# Finding the biaxial strain in the (10-10) plane that gives TaNbC (P3m1) a chosen mean nearest-neighbour distance

Our question concerns TaNbC (P3m1): which biaxial strain in the (10-10) plane yields a mean nearest-neighbour distance of 2.1804 Å within 0.0010 Å? We proceed by running RPBE calculations in SIESTA. Calculations are available only at 0, +1.5, +3 and +4.5 %, so the answer has to be one of these settings.

We begin at 0 % and obtain 2.2040 Å.

The first run used a setting at the end of the available range, and its result was too high. Only settings on one side therefore remain, and the next to try is +3 %, which gives 2.1851 Å.

Still short of the target, we push on to +4.5 %, where the result is 2.1810 Å.

That is close enough to 2.1804 Å, and the search stops after three runs.